# Strain along [001] under uniaxial stress as a control on the volume per atom of TaAl2Pt (Pmc2_1)

For TaAl2Pt (Pmc2_1), we search for the strain along [001] under uniaxial stress that yields a volume per atom of 15.51 Å³ within 0.01 Å³, running PBEsol calculations in VASP 6.6.1. We restrict the runs to -2, -1, 0, +1 and +2 %, and no intermediate settings are computed.

We begin at 0 % and obtain 15.60 Å³. The search now has a value that is too high. Because stretching a crystal usually gives it more volume, it turns to -1 %, and this run produces 15.55 Å³.

A straight line through the last two runs reaches the target at about -1.8 %. The nearest available setting is -2 %, and it gives 15.51 Å³. This meets the target of 15.51 Å³ within the tolerance, so no further runs are needed.